The question is at which biaxial strain in its plane the ionisation energy of CaCl2 (single layer) reaches 8.185 eV, within 0.010 eV. We answer it with revPBE+D3(BJ) calculations in GPAW. Keep in mind that the geometries come from an earlier relaxation with r2SCAN. For this question, the choice is limited to -1.2, 0, +1.2 and +2.4 %, since those are the only settings at which runs are possible.

Run 1 is at +1.2 % and yields 8.111 eV.

Since the value is too low and one run says nothing about direction, we add a run at 0 %, which yields 8.182 eV. That result is close enough to the target, and the search ends.